We look for a formation energy of -2.62 eV/atom, within 0.10 eV/atom, among 11 crystals that contain magnesium. Each candidate is calculated separately. The method is PBEsol, the program CP2K.

The mean atomic mass is already known for every candidate. The table lists it.

```
candidate      structure  mean atomic mass (u)
MgCuSn      half-Heusler                  68.9
MgZnIn3Cd3            P1                  96.4
MgAlMo4             C2/m                  72.5
Mg2ZnAs2          I4/mmm                  52.8
MgO             P6_3/mmc                  20.2
Mg2Nb               Fddd                  47.2
LiMgRhSn           F-43m                  63.2
MgTc4O8             R-3m                  41.6
Ba2MgWO6           Fm-3m                  57.9
Y2MgO4            I4/mmm                  38.0
Mg2Pb3SeS4           R3m                  87.7
```

The mean atomic mass helps us here. In earlier results for crystals that contain magnesium, crystals with a higher mean atomic mass mostly also had a higher formation energy.

Our first choice is Mg2Nb. The calculated formation energy is 0.50 eV/atom. The result is too high. A crystal with a lower mean atomic mass should help. We choose MgO, at 20.2 u, and get -2.64 eV/atom. This is the crystal we want. It took two runs to find it.